Film height of NiCl2 (single layer) as a function of biaxial strain in its plane

Target: a film height of 2.614 Å (within 0.006 Å) for NiCl2 (single layer). The biaxial strain in its plane is varied and each setting is calculated with PBE in SIESTA. The answer is limited to the computed settings, which are -1.2, 0, +1.2 and +2.4 %.

The first run, at 0 %, gives 2.660 Å. Above target, direction unknown: a run at +2.4 % gives 2.595 Å. Drawing a straight line through the last two runs puts the target near +1.7 %. The closest available setting is +1.2 %, which gives 2.626 Å. The search ends without a setting that satisfies the tolerance. The results for the neighbours +1.2 % and +2.4 % lie on either side of 2.614 Å. The better of the two is +1.2 %, at 2.626 Å. Linear interpolation between them suggests a setting of about +1.7 %.